For CoRu3Si4 (Pm), the pressure is sought at which the density equals 7.607 g/cm³ to within 0.010 g/cm³. Each run uses PET-OMat-S in UPET 0.3.1. The available settings are limited to 0, 2, 4 and 6 GPa.

The search begins at 0 GPa, with a result of 7.458 g/cm³.

Given that pressure raises the density and that the present value is too low, the next run uses 4 GPa. Its result is 7.600 g/cm³. This meets the target of 7.607 g/cm³ within the tolerance, and no further runs are needed.